Search among 11 crystals that contain germanium for a density of 3.710 g/cm³, within 0.100 g/cm³. Each density is calculated separately, with SevenNet-0 in SevenNet 0.13.0.

Known beforehand: the mean atomic mass of every candidate.

| candidate | structure | mean atomic mass (u) |
|---|---|---|
| TiSiGe | P2/c | 49.53 |
| V6AlGe | Pm-3 | 50.66 |
| CdGeAs2 | Amm2 | 83.72 |
| GeSnCO | P3m1 | 54.84 |
| Ba3Cd3SiGe2 | R32 | 102.51 |
| TiGeO4 | P6_3 | 30.75 |
| Si2GeN4 | I-42d | 26.40 |
| ZnGe2O5 | P-1 | 36.33 |
| HfVGe2 | P4/mmm | 93.67 |
| Ge3Pb3Te5S | Pmmm | 125.80 |
| Mg2SiGeO6 | Cm | 24.53 |

In crystals that contain germanium, the density is mostly higher where the mean atomic mass is higher. Earlier results show this, and we use it to choose.

Start with Ba3Cd3SiGe2. Result: 5.414 g/cm³.

The last result is too high. So a crystal with a lower mean atomic mass is next: GeSnCO, with 54.84 u. It gives 5.681 g/cm³.

The result for GeSnCO moved away from the target. This goes against the rule of thumb. So the mean atomic mass is not all that counts. The search goes on. Since the result is too high, the next candidate has a lower mean atomic mass. This is Mg2SiGeO6, with 24.53 u. Its result: 3.752 g/cm³.

This meets the target: Mg2SiGeO6, with 3.752 g/cm³. It took three runs.